Here we search 15 crystals of space group I4_1/a for one with an electronic permittivity of 5.08, accepting a deviation of 0.07. The calculations, made one candidate at a time, use PBEsol in the unnamed plane-wave code.

For each candidate, the minimum direct gap is known from earlier calculations and is shown below.

| candidate | minimum direct gap (eV) |
|---|---|
| Li4HN | 2.318 |
| HfGeO4 | 4.285 |
| ZrHfO4 | 4.261 |
| ScVO4 | 2.396 |
| ZnMoO4 | 1.794 |
| MgMoO4 | 2.392 |
| LuNbO4 | 3.808 |
| ThGeO4 | 4.084 |
| HfTiO4 | 3.391 |
| LaNbO4 | 4.253 |
| NbBiO4 | 3.036 |
| BaWS4 | 1.457 |
| LuSbO4 | 2.259 |
| ZrGeO4 | 4.017 |
| Li4PH | 1.588 |

For crystals of space group I4_1/a, earlier results suggest a simple rule: where the minimum direct gap is larger, the electronic permittivity is mostly lower. We let this rule guide the search.

1. For the first run we choose Li4PH, and obtain 6.70.
2. The result exceeds the target. Following the rule of thumb, we move to a larger minimum direct gap and calculate ZrGeO4, whose minimum direct gap is 4.017 eV. The result is 4.97.
3. If we draw a straight line through the last two results, we expect the target near a minimum direct gap of 3.863 eV. The closest remaining crystal is LuNbO4 (3.808 eV), which yields 5.04.

This is the crystal we were looking for, and the search ends here after three runs.